## Finding the share of S replaced by Se that gives NaInS2 (R-3m) the wanted band gap

The question is at which share of S replaced by Se the band gap of NaInS2 (R-3m) reaches 1.393 eV, within 0.040 eV. I answered it with PBEsol calculations in VASP. We can only run at 0, 25, 75 and 100 %, which means the closest match among those is the best we can report.

The first run, at 75 %, gives 1.095 eV.

Too low. With only one point it isn't clear which way to move, so I tried 100 % next and got 1.006 eV.

Wrong direction. Going to the other side, at 0 %, gives 1.789 eV.

With the target bracketed by 0 % and 75 %, the next setting is 25 %, between them. That gives 1.395 eV.

Good enough, as it's inside the tolerance, and the search ends there.